Aim: among 10 crystals that contain selenium, find one with a band gap of 2.6 eV, within 0.1 eV. Candidates are calculated one by one with HSE06 in VASP 6.6.1. The structures were relaxed beforehand with PBEsol, a different method. The mean atomic mass of each candidate is already known:

```
candidate        structure  mean atomic mass (u)
MgCd4Te3Se2          I-4m2                 101.5
ZnBe3Se2S2             R3m                  39.3
GeSe             rock salt                  75.8
NaLiSe        half-Heusler                  36.3
ZrHf2TiSe8           P-42m                  94.0
AlAgSeS                 Cc                  61.5
Cr2GaCuSe6              R3                  71.1
MgGeSe3                R3c                  66.8
Sc2Sb2Te5Se             Cm                 105.0
Ge3Sb2Te3Se3          C2/m                  98.3
```

For crystals that contain selenium, earlier results suggest that the band gap is mostly smaller where the mean atomic mass is higher, so the choice follows the mean atomic mass. Starting with NaLiSe, the calculated band gap is 3.5 eV. The result is too high. Next comes AlAgSeS, whose mean atomic mass is higher (61.5 u). It gives 2.6 eV. With this result the search has found its crystal, after two runs.